Al3Rh (Cu3Au type): strain along [111] under uniaxial stress required for a target uniaxial stress

At which strain along [111] under uniaxial stress does the uniaxial stress of Al3Rh (Cu3Au type) come to 2.1 GPa, within 0.3 GPa? This is determined with PET-OMat-S in UPET 0.3.1. The accessible settings are limited to -2, -1, +1 and +2 %.

The first run, at -1 %, gives -1.4 GPa. The value so far is too low. Since more stretching needs more tensile stress, the next setting is +1 %, which gives 1.3 GPa. A straight line through the last two runs reaches the target at about +1.6 %. The nearest available setting, +2 %, gives 2.3 GPa. This is within tolerance of the target, and the search ends.